A substitution energy of 5.69 eV, within 0.30 eV, is sought among 9 point defects in crystals that contain molybdenum. Candidates are calculated one after another with PBEsol in VASP 6.6.1.

The table lists the candidates with their change in volume per atom. The values come from earlier calculations.

| candidate | crystal structure | defect | change in volume (%) |
|---|---|---|---|
| TaMoN2 | P-3m1 | O-doped, cell of 36 atoms | 0.122 |
| TiMoN2 | P-6m2 | Sn-doped, cell of 36 atoms | 2.676 |
| Mo5SiB2 | I4/mcm | Zn-doped, cell of 32 atoms | 0.297 |
| Mo3Sb7 | Im-3m | P-doped, cell of 40 atoms | −1.206 |
| WMo3N4 | P-3m1 | Ti-doped, cell of 32 atoms | −0.424 |
| WMoSi4 | I4_1/amd | Pb-doped, cell of 24 atoms | 5.782 |
| WMoO6 | P4mm | V-doped, cell of 32 atoms | −0.594 |
| WMoN2 | P3m1 | In-doped, cell of 32 atoms | 1.343 |
| Re2MoO9 | Cmmm | N-doped, cell of 24 atoms | 0.552 |

Among point defects in crystals that contain molybdenum, a larger change in volume per atom mostly goes with a higher substitution energy, according to earlier results. The search made use of this.

1. The first candidate is V-doped WMoO6. Its substitution energy is 1.63 eV.
2. This lies below the target. A larger change in volume per atom is needed. In-doped WMoN2 has 1.343 % and gives 3.39 eV.
3. The result is too low. The next crystal, Sn-doped TiMoN2, has a larger change in volume per atom of 2.676 %. It yields 5.65 eV.

This crystal is therefore the one sought.